For Ni8Si7Ge (Pm), the strain along [100] under uniaxial stress giving a volume per atom of 12.501 Å³, with a tolerance of 0.005 Å³, was searched for. The calculations were carried out at the PBE level using VASP. Only the settings 0, +1.5, +3 and +4.5 % can be used for the runs.

The first run, at 0 %, gave 12.411 Å³.

A value that is too low has been obtained up to this point. Since stretching a crystal usually gives it more volume, the setting +3 % is selected next, and the result is 12.454 Å³.

The last step went in the right direction but not far enough. The next run was therefore made further on, at +4.5 %, and gave 12.502 Å³.

The tolerance is met, and the search is concluded with three runs in total.